The task is to find the share of Sn replaced by Ti giving SnS2 (CdI2 type) a mean nearest-neighbour distance of 2.488 Å, to within 0.008 Å. Runs are done with r2SCAN+D3(BJ) in VASP. Calculations can be run at 0, 33.3, 66.7 and 100 % and at no other settings.

The first result, at 0 %, is 2.569 Å.

Result of the first run: too high, at the end of the range of settings. The search therefore continues on the one remaining side, with 66.7 %, which gives 2.452 Å.

A linear estimate from the last two runs puts the target near 46 %. We run at 33.3 %, the closest available setting, and get 2.488 Å.

The target, 2.488 Å, is met within tolerance. Search complete.